# Matching a required formation energy within a set of crystals that contain magnesium

Which of 12 crystals that contain magnesium has a formation energy of -2.07 eV/atom, within 0.10 eV/atom? Candidates were calculated one at a time using r2SCAN in the unnamed plane-wave code. The table below records the mean nearest-neighbour distance of each candidate, as obtained in earlier calculations.

```
candidate    structure  mean nearest-neighbour distance (Å)
Mg2ZnCd3O6          Cm                                2.034
Mg2SiSnN4         P2_1                                1.900
MgCdSi2P4          I-4                                2.329
MgZn3S4           P3m1                                2.345
MgZnCd4Te6          Cm                                2.768
Mg2GeSnAs3P         P1                                2.454
Mg2As2O7          C2/m                                1.746
MgCdH3F           Amm2                                1.935
Mg4ZrGeO8          I-4                                1.880
Mg7ZnO8           Cmmm                                2.095
Mg6As3P           R-3m                                2.619
YMg3             Fm-3m                                3.167
```

The candidates were ordered using a trend found in earlier results for crystals that contain magnesium: those with a larger mean nearest-neighbour distance mostly had a higher formation energy.

The initial candidate, Mg2ZnCd3O6, yielded a formation energy of -1.76 eV/atom.

Since the value exceeded the target, Mg2SiSnN4 was chosen for its smaller mean nearest-neighbour distance of 1.900 Å. The result was -0.90 eV/atom.

Against expectation from the mean nearest-neighbour distance, the result for Mg2SiSnN4 moved away from the target. The search was continued. With the result too high, the search moved to a smaller mean nearest-neighbour distance: Mg2As2O7 (1.746 Å), which gave -2.05 eV/atom.

The target of -2.07 eV/atom was met by Mg2As2O7, at -2.05 eV/atom, after three runs.